# Tuning the strain normal to the plane of CoNi2S4 (spinel) by biaxial strain in the (001) plane

We look for the biaxial strain in the (001) plane that brings the strain normal to the plane of CoNi2S4 (spinel) to −1.034 %, to within 0.200 %, with PBEsol calculations run in the unnamed code. The available settings are -2.4, -1.2, +1.2 and +2.4 %, and no others.

We start at −1.2 % and obtain 0.924 %. The value so far is too high. Since a crystal that is stretched in a plane usually gets thinner across it, the next setting is +1.2 %, which gives −0.930 %. That meets the target −1.034 % within the tolerance. Search complete after two runs.